## A target electron affinity among films with (110) faces

One at a time, 14 films with (110) faces are calculated with HSE06 in VASP 6.6.1 until one shows an electron affinity of 4.77 eV, within 0.10 eV. All structures had first been relaxed with PBEsol.

The band gap of each candidate is known from earlier calculations and is listed below.

```
candidate         crystal structure                    film  band gap (eV)
SiGeO4(110)                  C222_1                  15.0 Å          5.898
AlAs(110)               zinc blende                   6.0 Å          0.852
GaN(110)                          –  8 Å, Ga at the surface          0.242
Al5B2N7(110)                      –  11 Å, B at the surface          2.483
InAs(110)               zinc blende                  12.9 Å          1.242
GeSn(110)               zinc blende         4.3 Å, H-capped          2.258
ZnSe(110)               zinc blende                  12.0 Å          2.888
Ga2Cu2Te3Se(110)                  –  8 Å, Se at the surface          1.734
Pb5TeSe4(110)                  C2/m                   8.2 Å          1.440
ThSiO4(110)                       –  13 Å, O at the surface          5.923
CdO(110)                zinc blende                   3.6 Å          2.227
KNaLi2Te2(110)                 Pmma                   4.6 Å          2.805
Pb4TeSe2S(110)                 P4mm                  12.3 Å          1.265
CuInS2(110)                   I-42d                   7.8 Å          1.763
```

For films with (110) faces, earlier results indicate that the electron affinity is mostly smaller where the band gap is larger. The search uses this as a guide.

The search starts with KNaLi2Te2(110), which gives 1.67 eV.

Since the result is too low, the next candidate has a smaller band gap. This is GaN(110), at 0.242 eV, and it gives 4.79 eV.

The crystal thus meets the target within the tolerance, and the search ended.